We look for a crystal with a volume per atom of 10.6 Å³, allowing 0.2 Å³, among 16 crystals of space group Imm2 that contain oxygen. One candidate at a time is calculated with rigid-ion Morse in LAMMPS 22 Jul 2025. For all candidates the mean atomic mass is known beforehand. The table below gives it.

| candidate | mean atomic mass (u) |
|---|---|
| Mg2Zn2SiGeO8 | 29 |
| SrZrAl2O6 | 33 |
| BaAl2SnO6 | 41 |
| SiGe3O8 | 31 |
| MnZn2O3 | 39 |
| CaSc2TiO6 | 27 |
| Si2GeSnO8 | 31 |
| Mg2Zn2SiSnO8 | 32 |
| Mg3ZnCoO5 | 28 |
| BaSr2CaZr4O12 | 45 |
| TiSi2GeO8 | 25 |
| SrCaSn2O6 | 46 |
| LiTiFeO4 | 25 |
| TiZn2Ni2SiO8 | 32 |
| Ti2SiGeO8 | 27 |
| Si3Sn2O10 | 32 |

For crystals of space group Imm2 that contain oxygen, previous results suggest a simple guide: where the mean atomic mass is higher, the volume per atom is mostly larger as well. The candidates are picked with this in mind. The first candidate is BaSr2CaZr4O12, with a volume per atom of 14.4 Å³. Because this is too high, we try MnZn2O3, which has a lower mean atomic mass (39 u), and obtain 12.4 Å³. A linear estimate through the last two results gives a mean atomic mass of about 34 u. Next is SrZrAl2O6, with 33 u, the closest among the remaining candidates. The result is 10.5 Å³. The search ends with this crystal, after three runs.